The aim is to find the biaxial strain in the (10-10) plane at which the mean nearest-neighbour distance of SiPbC2 (P3m1) reaches 1.9702 Å, within 0.0009 Å. This is determined by calculations with PBE in the unnamed code. Calculations are available only at the following settings: -1.5, -1, -0.5 and 0 %.

A first calculation at 0 % gives 1.9868 Å. It is known that stretching a crystal usually moves its atoms apart. As the value was too high, the search moved to -1 %, and the result was 1.9754 Å. A linear estimate based on the last two runs points to about -1.46 %, and the nearest available setting, -1.5 %, yields 1.9697 Å. The result agrees with the target of 1.9702 Å within the tolerance, so no further runs were made.